The aim is to locate the isotropic strain for which the shortest interatomic distance of Mg2Sn (Fm-3m) comes to 2.872 Å within 0.003 Å, using PBEsol in the unnamed code. We can run the calculation at -3, -2, -1.5, -1, -0.5, 0, +0.5, +1, +1.5, +2, +2.5 and +3 % and at no other setting.

The search begins at +2 %, which gives 2.980 Å. At this point the result is too high. We know that stretching the lattice lengthens the bonds, so the search moves to 0 %, and that run gives 2.922 Å. Following a linear estimate based on the last two runs, the target lies near −1.72 %. The nearest available choice, −1.5 %, gives 2.878 Å. The change was in the right direction, though not enough of it, so the next run continues to −3 %. The result is 2.834 Å. Since the target falls between the values at −3 % and −1.5 %, −2 % was chosen as the next point, which yields 2.863 Å. No available setting hits the target. The neighbouring settings −2 % and −1.5 % bracket 2.872 Å, yet both miss it by more than the tolerance, with −1.5 % coming closest at 2.878 Å. Interpolating linearly between them puts the target at roughly −1.70 %.